A substitution energy of 0.7 eV, within 0.1 eV, is the target for a search among 12 germanium-doped crystals. Each candidate is calculated in turn with PBE in the unnamed code. The distance to the site's neighbours of each candidate is known from earlier calculations and is listed below.

```
candidate   crystal structure                                                                defect  mean distance to neighbours (Å)
Ga2TeS2                I4_1md                                            Ge-doped, cell of 30 atoms                           2.5442
Al3Cu2                  P-3m1  Ge-doped, +1.6% biaxial strain in the (0001) plane, cell of 45 atoms                           2.7997
Al3As2P                  Imm2                                            Ge-doped, cell of 30 atoms                           2.4694
Ga4Bi3Sb                 I4mm                                            Ge-doped, cell of 32 atoms                           2.7147
B2PN                     P3m1                                            Ge-doped, cell of 36 atoms                           1.9739
Y2Ga8Cu                P4/mmm                                            Ge-doped, cell of 33 atoms                           3.0530
TiTaAl2                  P2/m                                            Ge-doped, cell of 36 atoms                           2.8860
CoSi2                fluorite                                            Ge-doped, cell of 24 atoms                           2.3589
BP                      I-4m2   Ge-doped, +1.5% biaxial strain in the (001) plane, cell of 32 atoms                           2.2463
TiAl10Mo                  R-3                                            Ge-doped, cell of 48 atoms                           2.8391
Si4SnC5                   R3m                                            Ge-doped, cell of 40 atoms                           1.9971
Al3GaIn2N6               P3m1                                            Ge-doped, cell of 36 atoms                           2.4423
```

Among germanium-doped crystals, a larger distance to the site's neighbours has mostly gone with a lower substitution energy in earlier results. The choice of candidate is guided by this.

The search starts with Ge-doped Al3As2P, which gives 2.0 eV. With the result too high, Ge-doped Al3Cu2 is calculated next, as its distance to the site's neighbours of 2.7997 Å is larger. The value obtained is 0.7 eV. The crystal sought is thereby found, and no further candidates are examined.